Picking a crystal by its maximum atomic spin moment among crystals of space group Im-3

Target: a maximum atomic spin moment of 1.90 μB, with a tolerance of 0.10 μB, from a pool of 11 crystals of space group Im-3. We calculate candidates one by one with PBE+U in VASP. The table shows the volume per atom of every candidate, taken from earlier calculations.

```
candidate    volume per atom (Å³)
GdRu4Sb12                   24.26
GdCo4P12                    13.97
LaMg3Mn4O12                 10.36
NaMn7O12                    10.27
BaMn4Fe3O12                 10.89
KMn7O12                     10.47
RbMn7O12                    10.64
LaCo7O12                     9.40
Cr3Sn4PbO12                 12.36
Gd12Ni6Pb                   25.41
SrMn7O12                    10.69
```

We can use what is known for crystals of space group Im-3. In earlier results, those with a larger volume per atom mostly had a larger maximum atomic spin moment, so that is how we pick.

For Gd12Ni6Pb, the first candidate, the maximum atomic spin moment is 6.98 μB.

Above the target, so a smaller volume per atom is next: LaCo7O12 with 9.40 Å³. Result: 1.96 μB.

That is close enough to 1.90 μB. This crystal is the answer, and the search took two runs.